### Adjusting the pressure to reach a wanted lattice parameter a in ZnS (P6_3mc)

Our target is a lattice parameter a of 3.774 Å for ZnS (P6_3mc), with a tolerance of 0.004 Å. The quantity to vary is the pressure. Calculations are done with PBE in the unnamed code. Only the settings 0, 1.5, 3 and 4.5 GPa are available for the calculations.

A first calculation at 0 GPa yields 3.848 Å. The value so far is too high. We know that pressure usually shortens the lattice parameters. This tells us which side to search. The next setting is 3 GPa, and it gives 3.798 Å. A straight line through the last two runs reaches the target at about 4.4 GPa. The nearest available setting is 4.5 GPa. It gives 3.775 Å. The tolerance is met. The search took three runs.

The table that follows repeats each run described above. The runs are given in the order in which they were made.

| pressure (GPa) | a (Å) |
|---|---|
| 0 | 3.848 |
| 3 | 3.798 |
| 4.5 | 3.775 |